# Selection by minimum optical phonon frequency from crystals of space group R-3m

Target: minimum optical phonon frequency of 161 cm⁻¹ (tolerance 4 cm⁻¹). Candidates: 8 crystals of space group R-3m. Method: PBEsol, GPAW, one candidate per run.

The table lists the volume per atom of every candidate, taken from earlier calculations.

| candidate | volume per atom (Å³) |
|---|---|
| K4BeSb2 | 39.12 |
| RbInSe2 | 28.15 |
| TlSbS2 | 24.70 |
| MgHgS2 | 23.88 |
| MgGeN2 | 9.47 |
| YHfC2 | 13.86 |
| Bi | 34.35 |
| TlCu3O2 | 16.38 |

In earlier results for crystals of space group R-3m, volume per atom and minimum optical phonon frequency mostly move in opposite directions: a larger volume per atom means a lower minimum optical phonon frequency. This informs which candidate is tried.

Candidate 1: MgHgS2, result 82 cm⁻¹. The result falls short of the target. The next choice, MgGeN2, has a smaller volume per atom of 9.47 Å³ and gives 220 cm⁻¹. Linear estimate from the last two results: volume per atom ≈ 15.63 Å³. Nearest remaining candidate: TlCu3O2 (16.38 Å³), result 65 cm⁻¹. A straight line through the last two results puts the target at a volume per atom of about 12.10 Å³. Of the candidates left, YHfC2 comes nearest, at 13.86 Å³, and it gives 159 cm⁻¹. Search complete: this crystal meets 161 cm⁻¹.